Finding the biaxial strain in the (001) plane that gives ZrZn4Sb2As2 (P4/mmm) the wanted volume per atom

This page tracks a search: what biaxial strain in the (001) plane brings the volume per atom of ZrZn4Sb2As2 (P4/mmm) to 23.38 Å³, to within 0.09 Å³? The calculations use r2SCAN in the unnamed plane-wave code. We pick the answer from -3, -1.5, 0, +1.5 and +3 %, because those are the only settings we can run.

At 0 %, the first calculation yields 22.52 Å³. The current value is too low. Physics tells us that stretching a crystal usually gives it more volume. On that basis we pick +1.5 % next and get 22.98 Å³. The linear estimate from the last two runs points to about +2.8 %, so we run the nearest setting, +3 %, and get 23.44 Å³. That is close enough to the target of 23.38 Å³, and the search ends.